Which biaxial strain in the (10-10) plane gives Ti4AlInO2 (P-6m2) an in-plane stress of 4.322 GPa, within 0.400 GPa, is determined here by calculations with PBE in VASP 6.6.1. Runs could be performed at -1.6, -0.8, +0.8 and +1.6 % and at no other settings.

To begin with, a run at +0.8 % gives 2.209 GPa. Here the value was too low, and more stretching needs more tensile stress. The next setting chosen on that basis was +1.6 %, giving 4.367 GPa. Since this is within the tolerance of the target value, the search was complete after two runs. Interpolating between the runs places the exact value of 4.322 GPa at about +1.583 %.